Dependence of the maximum gap near the Fermi level of AlGa2InSb4 (Pmm2) on share of Sb replaced by Ge

The aim is to find the share of Sb replaced by Ge at which the maximum gap near the Fermi level of AlGa2InSb4 (Pmm2) reaches 0.453 eV, within 0.005 eV. This is determined by calculations with r2SCAN in the unnamed plane-wave code. Runs are restricted to the settings 0, 6.25, 12.5 and 25 %.

Starting at 25 %, the calculation gives 0.426 eV.

The value from the first run was too low, and that run already used an extreme setting. So the search can only go one way. 6.25 % comes next and gives 0.463 eV.

A straight line through the last two runs reaches the target at about 11.3 %. The nearest available setting, 12.5 %, gives 0.451 eV.

This satisfies the tolerance. In total the search comprised three runs.

A complete list of the runs, in the order in which they were made, is given in the table below.

| share replaced (%) | max. gap near the Fermi level (eV) |
|---|---|
| 25 | 0.426 |
| 6.25 | 0.463 |
| 12.5 | 0.451 |